Mean nearest-neighbour distance of NbC (rock salt) as a function of thickness of a film with (001) faces

This run series determines the thickness of a film with (001) faces at which the mean nearest-neighbour distance of NbC (rock salt) reaches 2.143 Å, within 0.003 Å. Each run is a PBE calculation in GPAW 26.7.0. Runs are possible only at the following settings: 4.5, 9, 13.4 and 17.9 Å.

Run one uses 13.4 Å. It yields 2.181 Å. This value is too high. A single run does not show which direction lowers it. A second run is therefore made at 17.9 Å. It gives 2.195 Å. The direction was wrong. A run at 9 Å, on the opposite side, follows. The result is 2.142 Å. The target of 2.143 Å is reached within the tolerance. The search stops after three runs.